Screening films with (110) faces for a target electron affinity

The search is for a crystal among 10 films with (110) faces whose electron affinity is 0.964 eV within 0.100 eV. Calculations with HSE06 in VASP are done for one candidate at a time. All structures were relaxed with r2SCAN before these calculations were carried out. Values of band gap known from earlier calculations are listed below for each candidate:

| candidate | crystal structure | film | band gap (eV) |
|---|---|---|---|
| LaVO4(110) | I4_1/amd | 10.5 Å | 4.414 |
| NaI(110) | rock salt | 11.3 Å | 4.165 |
| Mg2Si(110) | antifluorite | 9.0 Å | 1.000 |
| ZnSnAs2(110) | I-42d | 6.2 Å | 0.602 |
| SnSe(110) | rock salt | 12.6 Å | 0.994 |
| HgS(110) | zinc blende | 16.6 Å | 1.068 |
| CsCl(110) | CsCl type | 5.6 Å | 5.379 |
| InAgSe2(110) | I-42d | 4.3 Å | 2.819 |
| HgCdTe2(110) | Pmc2_1 | 8.0 Å | 1.685 |
| GaN(110) | rock salt | 13.4 Å | 1.040 |

Previous results on films with (110) faces were used as a guide. For these, a larger band gap has mostly been accompanied by a smaller electron affinity.

The first candidate is LaVO4(110), for which an electron affinity of 3.739 eV is obtained. Too high a value is obtained, so the search moves to a larger band gap. CsCl(110), at 5.379 eV, gives 0.982 eV. The search therefore stops here, since this is the crystal that was sought.